## ZrHfMo2N4 (Pmm2): setting the volume per atom by biaxial strain in the (001) plane

This brief seeks the biaxial strain in the (001) plane that brings the volume per atom of ZrHfMo2N4 (Pmm2) to 10.90 Å³ within 0.03 Å³, using PBEsol in VASP 6.6.1. Only the following settings can be calculated: -2, -1, 0, +1 and +2 %.

First run: 10.48 Å³ at −1 %. With the result too low and given that stretching a crystal usually gives it more volume, the search moves to 0 %: 10.62 Å³.

By a linear estimate the target lies at about +2.0 %. The nearest setting is +2 %, and it returns 10.91 Å³. That meets the target of 10.90 Å³ within the tolerance, and the search stops after three runs.

The table below gives every run, in chronological order.

| strain (%) | volume per atom (Å³) |
|---|---|
| −1 | 10.48 |
| 0 | 10.62 |
| 2 | 10.91 |